# Searching crystals that contain selenium for a wanted mean nearest-neighbour distance

The task: among 13 crystals that contain selenium, find a crystal with a mean nearest-neighbour distance of 2.45 Å, within 0.02 Å. VASP 6.6.1 with BEEF-vdW calculates one candidate after another. We start from the mean atomic mass of each candidate, which the table gives:

| candidate | structure | mean atomic mass (u) |
|---|---|---|
| Se2C | CdI2 type | 56.7 |
| Zn6SeS5 | C2/m | 52.6 |
| InCuSeS | Pmm2 | 72.3 |
| HfSe | WC type | 128.7 |
| Al2CuPSe2 | I-4m2 | 51.1 |
| Zr2TeSe | Amm2 | 97.3 |
| ZnAg2SnSe3S | Cm | 83.6 |
| Zr3Te5Se | R3 | 110.1 |
| Pt4Se3S | Pm-3m | 131.2 |
| TaMo2Te4Se2 | P3m1 | 115.7 |
| Au4TeSe5 | I4/m | 131.0 |
| Ni4WMo3Se16 | C2 | 82.1 |
| ZrSe | NiAs type | 85.1 |

To choose among the candidates, the search uses what earlier results show for crystals that contain selenium, namely that a higher mean atomic mass mostly comes with a larger mean nearest-neighbour distance.

For ZnAg2SnSe3S, the first candidate, the calculated mean nearest-neighbour distance is 2.50 Å. Too high, so we pick a crystal with a lower mean atomic mass, namely InCuSeS at 72.3 u. It yields 2.44 Å. This value meets the target of 2.45 Å, so the search has found its crystal.